A wanted maximum gap near the Fermi level among silicon-doped crystals

Question: which of 13 silicon-doped crystals reaches a maximum gap near the Fermi level of 0.49 eV, within 0.10 eV? Candidates are taken one by one and calculated with PBEsol in VASP 6.6.1. The distance to the site's neighbours of each candidate is known from earlier calculations:

| candidate | crystal structure | defect | mean distance to neighbours (Å) |
|---|---|---|---|
| GaAl3N4 | Pm | Si-doped, cell of 32 atoms | 1.79 |
| GaPbBO4 | Pnma | Si-doped, cell of 28 atoms | 1.82 |
| MgGeO3 | Cm | Si-doped, cell of 30 atoms | 1.85 |
| C | diamond | Si-doped, cell of 32 atoms | 1.75 |
| Al5SbAs2P2 | Imm2 | Si-doped, cell of 30 atoms | 2.42 |
| Li2GePbS4 | I-42m | Si-doped, cell of 32 atoms | 2.14 |
| HfPN3 | Amm2 | Si-doped, cell of 30 atoms | 1.77 |
| Zn2GaCuS4 | I-42m | Si-doped, cell of 32 atoms | 2.29 |
| Al2O3 | C2/m | Si-doped, cell of 30 atoms | 1.85 |
| AlCuCl4 | P-42c | Si-doped, cell of 24 atoms | 2.21 |
| AlP | wurtzite | Si-doped, cell of 36 atoms | 2.42 |
| GaAlSb2 | P3m1 | Si-doped, cell of 36 atoms | 2.43 |
| AlGaIn4As2P4 | C222 | Si-doped, cell of 24 atoms | 2.56 |

In previous results for silicon-doped crystals, the maximum gap near the Fermi level is mostly smaller when the distance to the site's neighbours is larger. That trend guides which candidate to try. For Si-doped AlP, the first candidate, the result is 1.51 eV. Above the target. Next is Si-doped AlGaIn4As2P4, with a distance to the site's neighbours of 2.56 Å, which is larger. The calculation gives 0.46 eV. The result is within the tolerance. This is the crystal we were searching for.